### Among crystals that contain niobium, a crystal with the wanted volume per atom

The task is to find, among 10 crystals that contain niobium, a crystal with a volume per atom of 16.74 Å³ within 0.30 Å³. We calculate one candidate after another with PBE, using CP2K. Before the search, we collect the known mean atomic mass of every candidate in a table.

| candidate | structure | mean atomic mass (u) |
|---|---|---|
| RbNbN2 | R-3m | 51.60 |
| Ti2TaNbRu4 | P4/mmm | 96.73 |
| LuNbPb2O6 | Fm-3m | 77.83 |
| NbW | Cmmm | 138.37 |
| Nb2W3 | C2/m | 147.47 |
| Ta2NbV2C5 | Immm | 61.67 |
| HfNbCo2Si2 | Pmc2_1 | 74.24 |
| TiNbAl3IrRu4 | Amm2 | 81.82 |
| ZrNbSi | P3m1 | 70.74 |
| LiTaNbHO6 | R3 | 37.78 |

To choose the next candidate, I rely on earlier results for crystals that contain niobium: those with a higher mean atomic mass mostly have a larger volume per atom.

We begin the search with LiTaNbHO6. Its volume per atom comes out as 9.87 Å³.

The value falls short of the target. We therefore try NbW, which has a higher mean atomic mass of 138.37 u, and obtain 16.99 Å³.

This matches 16.74 Å³ within the tolerance, so the search ends here after two runs.